Using PBE in the unnamed code, we calculate the net spin moment per atom of 13 crystals of space group P-3m1 one by one until a value of 0.296 μB, within 0.060 μB, is found. For each candidate, the mean nearest-neighbour distance from earlier calculations is given below.

| candidate | mean nearest-neighbour distance (Å) |
|---|---|
| Cr2NiO3 | 2.10 |
| MnCrP2 | 2.31 |
| Mn3Al2Co6Sb | 2.46 |
| Fe3Co4Ni2Sn3 | 2.57 |
| Mn3CdTe4 | 2.89 |
| Ti2NbO6 | 2.05 |
| Eu4HgSnS6 | 2.90 |
| Cs2CoNiCl6 | 2.68 |
| VMnP2 | 2.34 |
| Mn3In2Co6Sb | 2.56 |
| Pr2O3 | 2.38 |
| Mn3Ga2InNi6 | 2.49 |
| Ba3Nb2MnO9 | 2.18 |

Among crystals of space group P-3m1, a larger mean nearest-neighbour distance mostly goes with a larger net spin moment per atom, according to earlier results. The search uses this trend. The calculation begins with Cs2CoNiCl6 and yields 0.500 μB. Since the result exceeds the target, the next candidate has a smaller mean nearest-neighbour distance. This is Mn3In2Co6Sb (2.56 Å), which gives 1.202 μB. The result for Mn3In2Co6Sb does not follow the expected trend and moves away from the target. The mean nearest-neighbour distance is therefore not the sole influence, and further candidates are calculated. To lower the result, we select Ba3Nb2MnO9, with a smaller mean nearest-neighbour distance of 2.18 Å. Its value is 0.333 μB. This matches the target of 0.296 μB, so the search ends with this crystal.